The question is what pressure brings the lattice parameter a of Cd2Bi (P6_3/mmc) to 5.4296 Å, give or take 0.0100 Å. It is settled by SevenNet-0 calculations in SevenNet. No setting other than 0, 1.5, 3 and 6 GPa can be run.

At 0 GPa, the first calculation gives 5.5179 Å. The value so far is too high. Since pressure usually shortens the lattice parameters, the next setting is 3 GPa, on the side this points to. It gives 5.3590 Å. A straight line through the two latest points meets the target at roughly 1.7 GPa. Next is 1.5 GPa, the nearest available, giving 5.4264 Å. That is within the tolerance, so the search ends here.